Among 15 crystals that contain lead, we look for a maximum zone-centre phonon frequency without LO shift of 647 cm⁻¹, give or take 20 cm⁻¹. The candidates are calculated one after another using MACE-MPA-0 in MACE 0.3.16.

Here is the volume per atom of each candidate, as found in earlier calculations.

| candidate | structure | volume per atom (Å³) |
|---|---|---|
| Sc2CuPbO6 | P-6m2 | 12.8 |
| Hg5PbSe6 | P3m1 | 32.6 |
| NaLi2Pb | Heusler | 22.1 |
| MnCo3Si3Pb | R3 | 13.0 |
| Ge5Pb2C | P3m1 | 24.2 |
| TiSnPb2O6 | Imm2 | 13.6 |
| HgPbSe2 | P3m1 | 36.1 |
| MgAg2Pb | P6_3/mmc | 23.3 |
| Ti3Pb2O8 | C2/m | 14.1 |
| Ni2AuPb | Heusler | 15.8 |
| Ge2Pb2Te3Se | Pmmm | 30.4 |
| ZnPb3Te2S2 | P4/mmm | 29.6 |
| Hf2SnPbO6 | P4/mmm | 14.3 |
| Sc2ZrPbO6 | R32 | 13.2 |
| Si2GePbO8 | P3 | 18.8 |

Among crystals that contain lead, a larger volume per atom has mostly gone with a lower maximum zone-centre phonon frequency without LO shift in earlier results, which helps us decide what to try.

The first candidate is Ge2Pb2Te3Se, with a maximum zone-centre phonon frequency without LO shift of 153 cm⁻¹.

The value falls short, so we look for a smaller volume per atom. Ni2AuPb has 15.8 Å³ and gives 136 cm⁻¹.

The result for Ni2AuPb moved away from the target, against the rule of thumb, so the volume per atom is not all that counts. The search goes on. Since the result is below the target, we pick a crystal with a smaller volume per atom, namely MnCo3Si3Pb (13.0 Å³). It gives 360 cm⁻¹.

Since the result is below the target, we pick a crystal with a smaller volume per atom, namely Sc2CuPbO6 (12.8 Å³). It gives 629 cm⁻¹.

That matches the target of 647 cm⁻¹, so this is the crystal we were looking for, found after four runs.